For LaS (rock salt), we look for the biaxial strain in the (001) plane at which the strain normal to the plane equals −0.429 % within 0.040 %. Each run uses PBEsol in GPAW 26.7.0. Our calculations admit no settings other than -2, -1, +1 and +2 %.

We begin at +1 % and obtain −0.206 %.

The value so far is too high. Since a crystal that is stretched in a plane usually gets thinner across it, the next run moves to +2 %, which gives −0.416 %. The value falls within the tolerance, which concludes the search.